Screening films with (110) faces that contain phosphorus for a target ionisation energy

We have 12 films with (110) faces that contain phosphorus. We want one with an ionisation energy of 5.599 eV, give or take 0.040 eV. Each candidate is calculated in turn, using PBE in VASP 6.6.1.

We already know the mean nearest-neighbour distance of every candidate from earlier calculations. Here they are.

```
candidate      crystal structure                     film  mean nearest-neighbour distance (Å)
BP(110)                        –   10 Å, P at the surface                                 1.93
SrCa2BiP(110)             P4/mmm                   12.3 Å                                 2.93
In3As2P(110)                   –   13 Å, P at the surface                                 2.62
InP(110)             zinc blende                   16.8 Å                                 2.56
MgGeP2(110)                I-42d                    8.2 Å                                 2.36
AlP(110)             zinc blende                   15.6 Å                                 2.36
ZnGeP2(110)                I-42d                    7.8 Å                                 2.32
Ga3Sb2P(110)                   –   13 Å, P at the surface                                 2.55
GaP(110)             zinc blende                   15.6 Å                                 2.37
Ga3AsP2(110)                   –  12 Å, As at the surface                                 2.38
Ga5As3P2(110)                  –   10 Å, P at the surface                                 2.43
Ga2SbP(110)                    –    9 Å, P at the surface                                 2.49
```

Among films with (110) faces that contain phosphorus, a larger mean nearest-neighbour distance mostly goes with a lower ionisation energy. This guides our choice.

1. Candidate one is Ga2SbP(110), with a result of 4.866 eV.
2. Since the value is too low, a crystal with a smaller mean nearest-neighbour distance is chosen next. This is ZnGeP2(110), with 2.32 Å, and it gives 5.326 eV.
3. With the result below the target, the search moved to BP(110), whose mean nearest-neighbour distance is smaller at 1.93 Å, and obtained 5.577 eV.

We have found the crystal we were looking for. The search is over.